## A target gap between filled and empty levels among phosphorus-doped crystals that contain nitrogen

The search covers 10 phosphorus-doped crystals that contain nitrogen and seeks a gap between filled and empty levels of 1.7 eV, within 0.1 eV. Each step is one PBE calculation in Quantum ESPRESSO 7.5. Earlier calculations give the distance to the site's neighbours of each candidate:

| candidate | crystal structure | defect | mean distance to neighbours (Å) |
|---|---|---|---|
| Li2CN2 | I4/mmm | P-doped, cell of 45 atoms | 1.646 |
| YN | rock salt | P-doped, cell of 32 atoms | 2.615 |
| GaInN2 | P3m1 | P-doped, cell of 36 atoms | 2.351 |
| Na2LiC3N3O3 | Cm | P-doped, cell of 36 atoms | 1.608 |
| GaAlN2 | R3m | P-doped, cell of 28 atoms | 2.225 |
| GaN | zinc blende | P-doped, cell of 32 atoms | 2.236 |
| In4AsN3 | P-43m | P-doped, cell of 32 atoms | 2.568 |
| Al2GaN3 | P3m1 | P-doped, cell of 48 atoms | 2.186 |
| AlGa4InN6 | P3m1 | P-doped, cell of 48 atoms | 2.212 |
| NaNO3 | R32 | P-doped, cell of 45 atoms | 1.494 |

Earlier results for phosphorus-doped crystals that contain nitrogen show that those with a larger distance to the site's neighbours mostly have a smaller gap between filled and empty levels. This guides the choice.

For P-doped Na2LiC3N3O3, the first candidate, the gap between filled and empty levels is 3.7 eV. Too high, so next a crystal with a larger distance to the site's neighbours: P-doped Al2GaN3, at 2.186 Å. It gives 1.7 eV. This is the crystal sought, and the search stops here after two runs.